# Finding the biaxial strain in the (0001) plane that gives Ca5As3H (P6_3/mcm) a desired strain normal to the plane

To find out which biaxial strain in the (0001) plane gives Ca5As3H (P6_3/mcm) a strain normal to the plane of -0.7 %, within 0.1 %, we carry out a series of MACE-MPA-0+D3(BJ) calculations in MACE. Calculations are available only at the following settings: -2, -1, +1 and +2 %.

The search opens with a run at +2 %, which gives -1.3 %.

The value so far is too low. Since a crystal that is stretched in a plane usually gets thinner across it, the next setting to try is +1 %, which gives -0.7 %. This is close enough to -0.7 % to end the search, which took two runs in total.